## The mean nearest-neighbour distance of Ba3Ti2TaO9 (P4/mmm) as a function of strain along [100] under uniaxial stress

The aim is to determine at which strain along [100] under uniaxial stress the mean nearest-neighbour distance of Ba3Ti2TaO9 (P4/mmm) reaches 2.166 Å, within 0.001 Å. This is addressed with calculations at the SevenNet-l3i5 level in SevenNet. Calculations are available only at -4.5, -3, -1.5 and 0 %.

A first calculation at 0 % yields 2.171 Å.

The value obtained so far is too high. Since stretching a crystal usually moves its atoms apart, the next setting is -1.5 %, which gives 2.166 Å. The value is thus close enough to the target of 2.166 Å, and the search concludes.